The aim is to find the strain along [11-20] under uniaxial stress at which ZnSiO3 (R32) has a minimum direct gap of 3.49 eV to within 0.01 eV, using PBEsol in VASP 6.6.1. Only 0, +1.5, +3 and +4.5 % can be used as settings for the runs.

Starting at 0 %, we obtain 3.58 eV.

Starting from an extreme setting gave a value above the target. That leaves only the settings on one side, and +1.5 % comes next, at 3.50 eV.

This is close enough to 3.49 eV, and the search ends after two runs.